At which share of In replaced by Al does the density of In4SbAsP2 (Pm) reach 3.928 g/cm³, to within 0.100 g/cm³? Calculations with PBEsol in VASP 6.6.1 can answer that. Here the choice is restricted: a run can be set up at 0, 25, 50, 75 and 100 %, but nowhere else.

To begin with, a calculation at 25 % yields 4.863 g/cm³. That is too high, and one run does not show which way to go, so a second run is made at 0 %. It gives 5.263 g/cm³. Drawing a straight line through the last two results points to roughly 83 %. The closest setting on offer, 75 %, yields 3.878 g/cm³. That meets the target within the tolerance, so no further runs are needed.